We are looking among 12 crystals of four elements for one with a minimum direct gap of 4.2 eV, give or take 0.2 eV. Each candidate is calculated separately with r2SCAN+D3(BJ)-ATM in the unnamed code.

The table shows the formation energy of every candidate, taken from earlier calculations.

| candidate | structure | formation energy (eV/atom) |
|---|---|---|
| Sr2TaAlO6 | Fm-3m | -3.4182 |
| ZnHg2TeS2 | Imm2 | -0.4150 |
| K3Ta2NbO9 | P4/mmm | -2.9082 |
| YGa6InN8 | C2/m | -0.3180 |
| ZnAlInO4 | R3m | -2.3136 |
| MgZn2Cd3O6 | P31m | -1.5697 |
| MgCdSn2P4 | I-4 | -0.2918 |
| Hf2SiGeO8 | I-4m2 | -3.1529 |
| YSc2AlN4 | Cm | -1.8529 |
| Zr2AuIrSn2 | R3m | -0.8590 |
| RbKNb2O6 | R3m | -2.7679 |
| Si2GeSnO8 | Pm | -2.3005 |

We can use what is known for crystals of four elements. In earlier results, those with a higher formation energy mostly had a smaller minimum direct gap, so that is how we pick. We start with MgCdSn2P4: 1.4 eV. Below the target, so a lower formation energy is next: ZnAlInO4 with -2.3136 eV/atom. Result: 2.4 eV. That is too low, so the next pick has a lower formation energy: Sr2TaAlO6, at -3.4182 eV/atom. It gives 4.2 eV. That matches the target 4.2 eV within the tolerance, so this is the crystal we wanted.